Which of 9 crystals of space group I4/mmm has a density of 9.635 g/cm³, within 0.200 g/cm³? The density is calculated for one candidate at a time with PBEsol in GPAW. Known beforehand is the mean atomic mass of every candidate:

```
candidate  mean atomic mass (u)
LaCo2P2                    63.7
CeAu2Si2                  118.0
Zr2HfN3                    67.2
NbSi2                      49.7
ZrHf2C3                    80.7
Ca2Sb                      67.3
In                        114.8
CuF                        41.3
Mg5Zn3O8                   27.9
```

The candidates are crystals of space group I4/mmm. In earlier results for such crystals, a higher mean atomic mass mostly went with a higher density. This rule guides the search. The first calculation, for ZrHf2C3, gives 10.780 g/cm³. The value is too high. So the next pick is Zr2HfN3, whose mean atomic mass is lower, at 67.2 u. It gives 9.586 g/cm³. This crystal is the one sought. No further candidates need checking.